We look for the biaxial strain in the (100) plane at which InTe (I4/mcm) has a minimum direct gap of 0.241 eV, within 0.005 eV. All runs use BEEF-vdW in VASP. Calculations can be run at -2.4, -1.6, -0.8 and 0 % and at no other settings.

We start at 0 % and obtain 0.274 eV. Result of the first run: too high, at the end of the range of settings. The search therefore continues on the one remaining side, with -0.8 %, which gives 0.238 eV. The target, 0.241 eV, is met within tolerance. Search complete. An interpolation between the runs gives about -0.733 % for exactly 0.241 eV.